Which of 11 crystals of four elements has a volume per atom of 36.8 Å³, within 0.5 Å³? Candidates are calculated one at a time with PBEsol in VASP.

The table gives the known mean atomic mass for every candidate.

| candidate | mean atomic mass (u) |
|---|---|
| Hf2CoNi3Si4 (C222) | 70 |
| La2CuAgSi2 (P-6m2) | 84 |
| CsRbAu2Te2 (P2/m) | 145 |
| ZrSnPb2O6 (P4mm) | 72 |
| ScAlIn2N4 (Pm) | 45 |
| Li2CdSnSe4 (I-42m) | 70 |
| LuScInN3 (Imm2) | 63 |
| BaPb2As2O8 (P1) | 64 |
| ZnBeCdSe3 (P3m1) | 71 |
| PdPtSiGe (Cc) | 101 |
| AuSbAsI (R3m) | 130 |

Earlier results for crystals of four elements show that those with a higher mean atomic mass mostly have a larger volume per atom. This guides the choice among the candidates.

The search starts with Hf2CoNi3Si4, which gives 13.2 Å³. The result is below the target. A higher mean atomic mass is chosen next: CsRbAu2Te2, with 145 u, which gives 37.1 Å³. This value is within the tolerance. The search ends with this crystal, after two runs.